At which share of Cd replaced by Mg does the effective hole mass of CdSe (zinc blende) come to 0.43 mₑ, to within 0.02 mₑ? Calculations with r2SCAN+D3(BJ)-ATM in the unnamed code are used to answer this. Calculations are available only at the following settings: 0, 25, 50, 75 and 100 %.

Starting at 0 %, the value obtained is 0.23 mₑ.

At the extreme setting used first, the value was too low. This leaves only the settings on one side to be tried. The run at 50 % gives 0.42 mₑ. This is close enough to the target of 0.43 mₑ to satisfy the tolerance. The search therefore ends, having required two runs.